The aim is to find, among 12 crystals that contain aluminium, a crystal whose degree of spin polarisation near the Fermi level is 43.57 % to within 1.00 %. The degree of spin polarisation near the Fermi level was computed with WC in GPAW, one candidate at a time. The geometries entering these calculations come from a prior relaxation with PBE. The mean atomic mass of every candidate is known in advance and is listed below.

| candidate | structure | mean atomic mass (u) |
|---|---|---|
| Al2TlCuO4 | P-6m2 | 48 |
| Mn4AlGaC4 | C2/m | 36 |
| AlCoAgPt | P4mm | 97 |
| Mn4AlGaP4 | C2/m | 44 |
| Mn4AlGaB4 | C2/m | 36 |
| Mn3Al | Fm-3m | 48 |
| AlFe2B2 | Cmmm | 32 |
| AlFe3 | Fm-3m | 49 |
| MnAlNi | P6_3/mmc | 47 |
| AlCoAg2 | Heusler | 75 |
| Al2CoNi2Pt | P4mm | 71 |
| La2AlFeO6 | P4/mmm | 46 |

Among crystals that contain aluminium, a higher mean atomic mass mostly goes with a higher degree of spin polarisation near the Fermi level, according to earlier results. This guides which candidate to try next.

Starting with Mn3Al, we obtain a degree of spin polarisation near the Fermi level of 26.45 %.

This is below the target, so we turned to AlCoAg2, whose mean atomic mass of 75 u is higher. Its result is 68.19 %.

The value lies above the target. A crystal with a lower mean atomic mass is therefore next: AlFe3, whose mean atomic mass is 49 u. It gives 43.52 %.

This crystal satisfies the target of 43.57 %, which ends the search.